### Screening of crystals that contain indium for a given band gap

We looked for a band gap of 1.176 eV, within 0.060 eV, among 10 crystals that contain indium. One candidate at a time was calculated with PBE in VASP. The following table reports, for each candidate, the formation energy obtained in earlier calculations.

```
candidate              formation energy (eV/atom)
In4Se3S3 (R32)                              −0.48
Sc3InN4 (Pm-3m)                             −1.31
InAuTe2 (R3m)                               −0.22
Y2Sc4Al3GaIn2N12 (C2)                       −1.04
Ga2InP3 (Imm2)                              −0.35
Zn3Al2GaIn3O12 (Cm)                         −1.90
Al3InSb2As2 (Pmm2)                          −0.25
Al2GaInN4 (P-4m2)                           −0.74
Al3InAs4 (P-43m)                            −0.41
AlInTe3 (P6_3/mmc)                          −0.19
```

The search is guided by a trend seen in earlier results for crystals that contain indium. In these, a higher formation energy is mostly accompanied by a smaller band gap. The first calculation, for Al2GaInN4, gave 1.622 eV. With the result above the target, we turned to Al3InAs4, whose formation energy of −0.41 eV/atom is higher. It yielded 1.148 eV. It is therefore the crystal that was looked for. The search required two runs.